Here we ask which of 16 crystals that contain sodium comes within 0.300 eV of a band gap of 2.055 eV. Calculations with LDA in Quantum ESPRESSO are run for one candidate after another.

The table below gives the formation energy for each candidate, taken from earlier calculations.

```
candidate	structure	formation energy (eV/atom)
Na4SeSO8	F222	-1.8650
Na2Te	antifluorite	-0.9201
Na2MgCd	P6_3/mmc	-0.0016
NaLiZn3Te4	F-43m	-0.4925
NaGaTe2	I4/mcm	-0.5664
NaF	P6_3/mmc	-2.8052
NaCuAgF4	Pc	-1.8082
Cs2NaScF6	Fm-3m	-3.5460
CsNa2	P6_3/mmc	-0.0204
NaSnP	P6_3mc	-0.3161
NaLaTi2O6	Pmm2	-3.4255
Na3LiO2	Pn-3m	-1.4936
NaYF4	R-3m	-3.8753
NaZn2In2	I4/mmm	-0.0008
NaF	zinc blende	-2.7276
Na6Cr2BrClO8	P4mm	-2.0804
```

We can use what earlier results tell us about crystals that contain sodium. In these, the ones with a higher formation energy mostly have a smaller band gap, and this steers the search. The search opens with NaF (P6_3/mmc), whose calculated band gap is 5.498 eV. The result is above the target. We therefore move to a higher formation energy and try Na2Te (-0.9201 eV/atom), which gives 2.055 eV. This is the crystal that meets the target, found after two runs.